Exercise: the biaxial strain in the (0001) plane that gives Cd2HgF6 (P-3m1) a chosen minimum direct gap

Exercise: at which biaxial strain in the (0001) plane does the minimum direct gap of Cd2HgF6 (P-3m1) reach 2.62 eV, within 0.01 eV? Calculations with r2SCAN in GPAW answer this. The available settings are limited to -3, -1.5, 0, +1.5 and +3 %.

A first run at 0 % yields 2.67 eV. One run above the target fixes no direction, so a second is made at +1.5 %, giving 2.73 eV. A straight line through the last two runs reaches the target at about −1.2 %. The nearest available setting is −1.5 %, which gives 2.62 eV. Close enough to 2.62 eV, within the tolerance. Done.